Our task is to find, among 11 crystals that contain cobalt, a crystal with a density of states near the Fermi level of 0.93 states/eV per atom, within 0.04 states/eV per atom. Each candidate gets its own PBEsol calculation in GPAW 26.7.0. Here is the mean nearest-neighbour distance for each candidate, taken from earlier calculations.

| candidate | structure | mean nearest-neighbour distance (Å) |
|---|---|---|
| CoAg2SnS4 | I-42m | 2.3153 |
| ZnCo2C | Heusler | 2.3055 |
| TiCoO3 | R-3 | 1.9077 |
| Fe3Co2Ni | Cmmm | 2.4314 |
| HfAlCoRh | P4mm | 2.6174 |
| CoPd | R-3m | 2.6111 |
| CeCoRu | Imma | 2.6162 |
| AlCoAg | I4mm | 2.4927 |
| TaCo6Mo | P4/mmm | 2.5001 |
| Fe2CoPd | Pmmm | 2.5010 |
| CoRh | R-3m | 2.5751 |

Among crystals that contain cobalt, a larger mean nearest-neighbour distance mostly goes with a higher density of states near the Fermi level, judging by earlier results. That guides our choice here.

First up is CoAg2SnS4. It comes out at 0.44 states/eV per atom. Too low. We move to a larger mean nearest-neighbour distance and take CoRh, whose mean nearest-neighbour distance is 2.5751 Å. It gives 1.51 states/eV per atom. A straight line through the last two results aims at a mean nearest-neighbour distance near 2.4343 Å. So we run Fe3Co2Ni, whose mean nearest-neighbour distance of 2.4314 Å is the closest left, and get 0.92 states/eV per atom. So this is the crystal we are looking for, and we stop after three runs.